Among 11 crystals of space group Pmm2, a crystal with a maximum zone-centre phonon frequency without LO shift of 576.7 cm⁻¹, within 20.0 cm⁻¹, was sought by calculating the maximum zone-centre phonon frequency without LO shift of one candidate after another with PBE in SIESTA 5.4.2.

The mean nearest-neighbour distance of each candidate is known from earlier calculations and is listed in the following table.

```
candidate  mean nearest-neighbour distance (Å)
TaNbCN                                  2.2385
AlTlAsP                                 2.5035
NbMoN2                                  2.2106
InBSbP                                  2.2411
AlInBiP                                 2.5894
Zr3Zn                                   3.0294
AlInAsP                                 2.5253
Hf3Zn                                   3.0074
Cu3SbP                                  2.4323
CsGaSO                                  2.2915
Ga3AlAs4                                2.4943
```

In earlier results for crystals of space group Pmm2, the maximum zone-centre phonon frequency without LO shift mostly falls as the mean nearest-neighbour distance rises, and this relation guided which candidate came next.

The search begins with Ga3AlAs4, which gives 358.7 cm⁻¹.

The value being too low, the search turns to NbMoN2, which has a smaller mean nearest-neighbour distance (2.2106 Å). Its calculated value is 586.4 cm⁻¹.

This crystal is therefore the one that was sought, and the search ended there.